## Which biaxial strain in the (10-10) plane gives CoCu (WC type) the volume per atom we want

Take CoCu (WC type). Which biaxial strain in the (10-10) plane gives it a volume per atom of 11.169 Å³, to within 0.010 Å³? We'll find out by running PBEsol in GPAW. We can't pick any setting we like. We can run at 0, +0.75, +1.5 and +2.25 %, and only there.

The first run is at 0 %, and it gives 10.971 Å³.

Our value is too low. Because stretching a crystal usually gives it more volume, the next step is +1.5 %. It gives 11.167 Å³. That is within the tolerance. We stop here.